**Selection among crystals of space group Cmmm by maximum zone-centre phonon frequency without LO shift**

The question is which of 13 crystals of space group Cmmm has a maximum zone-centre phonon frequency without LO shift of 257.92 cm⁻¹, within 30.00 cm⁻¹. The maximum zone-centre phonon frequency without LO shift is calculated for one candidate at a time with r2SCAN in VASP 6.6.1.

Earlier calculations provide the mean nearest-neighbour distance for all candidates. These values are collected below.

```
candidate,mean nearest-neighbour distance (Å)
ZrHf3O8,2.1802
WMo,2.7389
SrBrCl,2.9453
NbAl3,2.7267
AlMo,2.6934
SiGeO4,1.8039
TaMo,2.7473
ZrSi,2.7309
PbBrCl,2.9395
ThVB4,2.0291
AlWSe4,2.4807
VW,2.6342
HfGeO4,1.9354
```

Earlier results for crystals of space group Cmmm show that those with a larger mean nearest-neighbour distance mostly have a lower maximum zone-centre phonon frequency without LO shift. This guides the choice of the next candidate.

The first calculation, for TaMo, yields a maximum zone-centre phonon frequency without LO shift of 218.55 cm⁻¹.

Since the value is too low, the search moves to a smaller mean nearest-neighbour distance and takes AlMo (2.6934 Å), which yields 367.99 cm⁻¹.

Since the value is too high, the search moves to a larger mean nearest-neighbour distance and takes WMo (2.7389 Å), which yields 250.77 cm⁻¹.

The crystal thus meets the target of 257.92 cm⁻¹, and no further candidate is examined.